This search varies the strain along [100] under uniaxial stress for Hf3TiO8 (Immm). The target volume per atom is 11.833 Å³, within 0.010 Å³. Each run is a calculation with PBEsol in VASP. Calculations can be done at -3, -1.5, 0, +1.5 and +3 % and at no other setting.

The search starts at +1.5 %. The result is 11.901 Å³.

The value so far is too high. Since stretching a crystal usually gives it more volume, the next setting is 0 %. It gives 11.839 Å³.

The target 11.833 Å³ is met within the tolerance. The search ends here.